To find the biaxial strain in the (001) plane for which the mean nearest-neighbour distance of AlInAs2 (P-4m2) is 2.493 Å (within 0.001 Å), I ran a series of PBEsol calculations in VASP. Only -3.6, -2.4, -1.2 and 0 % can be used as settings.

At −3.6 %, the first calculation yields 2.483 Å.

The value so far is too low. Since stretching a crystal usually moves its atoms apart, I moved to −2.4 %, which gave 2.493 Å. This is within the tolerance of the target, so I stopped the search here.